**Finding a target shear modulus within crystals of space group R-3m**

Which of 11 crystals of space group R-3m has a shear modulus of 64 GPa, within 3 GPa? Candidates are calculated one by one with PET-OMat-S in UPET 0.3.1. Below, the volume per atom of each candidate, taken from earlier calculations.

| candidate | volume per atom (Å³) |
|---|---|
| Zr2Rh3Mo | 17.02 |
| FePd | 13.88 |
| Co3Cu | 11.09 |
| Li2TaCo3O8 | 9.89 |
| Co2Ni4Pd | 11.57 |
| ZnFe6Si | 11.25 |
| Ge2Pb3Se5 | 26.97 |
| Sc4GaN5 | 11.19 |
| Ba2PBr | 38.42 |
| AuAsO2 | 14.89 |
| TlBiTe2 | 36.62 |

Earlier results for crystals of space group R-3m show that a larger volume per atom mostly goes with a lower shear modulus. This guides the choice.

The first candidate is Ba2PBr. Its shear modulus comes out as 15 GPa.

Below target, so Ge2Pb3Se5 is chosen for its smaller volume per atom of 26.97 Å³. It yields 28 GPa.

To bring the value up, the next candidate has a smaller volume per atom: AuAsO2 (14.89 Å³). It returns 22 GPa.

Volume per atom pointed one way, but the result for AuAsO2 went the other. The rule of thumb has limits. To bring the value up, the next candidate has a smaller volume per atom: Li2TaCo3O8 (9.89 Å³). It returns 63 GPa.

The search ends here, after four runs. This crystal is the one sought.